This search targets a volume per atom of 11.865 Å³, within 0.010 Å³, for ScInN2 (C2/m). The variable is the strain along [001] under uniaxial stress, and PET-MAD-S 1.6 calculations in UPET supply each value. We restrict the runs to -1.2, 0, +1.2 and +2.4 %, and no intermediate settings are computed.

We begin at 0 % and obtain 11.940 Å³. The value so far is too high. Since stretching a crystal usually gives it more volume, the search moves to −1.2 %, which gives 11.866 Å³. This is within the tolerance of the target value, so the search ends.